Density of HfTi2MoSi4 (Pmm2) as a function of pressure

The target is a density of 6.670 g/cm³ for HfTi2MoSi4 (Pmm2), within 0.020 g/cm³. The setting to vary is the pressure. Each run uses PBE in GPAW. The available settings are 0, 2, 4 and 6 GPa, and no others.

The first run is at 0 GPa. It gives 6.434 g/cm³. So far the value is too low. Since pressure raises the density, we move to 2 GPa. The result is 6.558 g/cm³. A linear estimate from the last two runs gives about 3.8 GPa. The closest setting we can use is 4 GPa. The result is 6.674 g/cm³. This meets the target 6.670 g/cm³. No further runs are needed.